At which biaxial strain in the (0001) plane does the density of LiCuBi2S6 (R3) come to 5.15 g/cm³, within 0.01 g/cm³? I answered this with MACE-MPA-0 calculations in MACE. The available settings are -1.2, 0, +1.2 and +2.4 %. No runs are possible between or beyond these values.

I began with a run at 0 % and got 5.20 g/cm³.

At this point the result was too high. It is known that stretching a crystal usually lowers its density, and that told me which side to search on. The next setting was +2.4 %, with a result of 5.11 g/cm³.

The last two runs put the target at about +1.3 % on a straight line. At +1.2 %, the nearest available setting, I got 5.15 g/cm³.

Since this lies within the tolerance, no further runs were needed. The search took three runs in total.

The runs described above appear in the table below, earliest first.

```
strain (%)	density (g/cm³)
0	5.20
2.4	5.11
1.2	5.15
```